Problem: 12 crystals of space group Cmmm that contain oxygen are candidates for a maximum zone-centre phonon frequency without LO shift of 911 cm⁻¹, within 5 cm⁻¹. We calculate them one by one with rigid-ion Morse in LAMMPS. From earlier calculations, the candidates have the following values of volume per atom.

| candidate | volume per atom (Å³) |
|---|---|
| Zr2Sn3O10 | 12.30 |
| Sr3ZrTi2O9 | 12.85 |
| SrCaZr2O6 | 13.74 |
| ZrTiO4 | 11.61 |
| ZrSnO4 | 12.38 |
| Ba3Ti2SnO9 | 13.22 |
| Ba2SrZr3O9 | 14.64 |
| ZrSiO4 | 10.52 |
| ZrGeO4 | 11.06 |
| Si3GeO8 | 8.61 |
| SiGe2SnO8 | 9.74 |
| ZrTi3O8 | 11.04 |

Earlier results for crystals of space group Cmmm that contain oxygen show volume per atom and maximum zone-centre phonon frequency without LO shift mostly moving in opposite directions: a larger volume per atom, a lower maximum zone-centre phonon frequency without LO shift. The next candidate is chosen accordingly.

1. First, SrCaZr2O6. Its maximum zone-centre phonon frequency without LO shift comes out as 880 cm⁻¹.
2. To bring the value up, we choose a smaller volume per atom. Ba3Ti2SnO9 has 13.22 Å³ and gives 696 cm⁻¹.
3. The value for Ba3Ti2SnO9 is further off than before, against the rule of thumb. Volume per atom is not all that matters, and the search continues. Since the value is too low, SiGe2SnO8 follows, its volume per atom being smaller at 9.74 Å³. It yields 969 cm⁻¹.
4. A linear estimate places the target at about 10.48 Å³ in volume per atom. Of the remaining crystals, ZrSiO4 (10.52 Å³) is nearest. Result: 978 cm⁻¹.
5. ZrSiO4 goes the wrong way, contrary to the rule of thumb. So volume per atom is not the whole story. We go on. To bring the value down, we choose a larger volume per atom. ZrTiO4 has 11.61 Å³ and gives 910 cm⁻¹.

This is the one looked for. It agrees with 911 cm⁻¹ within the tolerance.